Searching films that contain mercury for a target ionisation energy

We search 8 films that contain mercury for an ionisation energy of 5.31 eV within 0.03 eV, running HSE03 in VASP for one candidate after another. Structures come from an earlier relaxation with PBEsol. Earlier calculations give the following values of band gap for the candidates.

| candidate | crystal structure | film | band gap (eV) |
|---|---|---|---|
| Hg3Te2Se(100) | I-4m2 | 9.1 Å | 0.98 |
| MgZnHgTe3(100) | Imm2 | 11.2 Å | 1.80 |
| Zn3CdHgSe5(100) | Imm2 | 8.2 Å | 1.91 |
| HgTe(10-10) | wurtzite | 8.0 Å | 1.13 |
| MgHg2SeS2(100) | I-4m2 | 8.4 Å | 1.72 |
| HgS(110) | zinc blende | 12.5 Å | 1.05 |
| CdHgSeS(11-20) | R3m | 4.2 Å | 2.21 |
| ZnHgSe2(11-20) | P3m1 | 8.3 Å | 1.93 |

Among films that contain mercury, a larger band gap has mostly gone with a higher ionisation energy in earlier results. The search uses this to pick candidates. We start with ZnHgSe2(11-20). Its ionisation energy comes out as 6.07 eV. Too high. The next candidate, Hg3Te2Se(100), has a smaller band gap of 0.98 eV and gives 5.30 eV. It is the crystal that was looked for, found after two runs.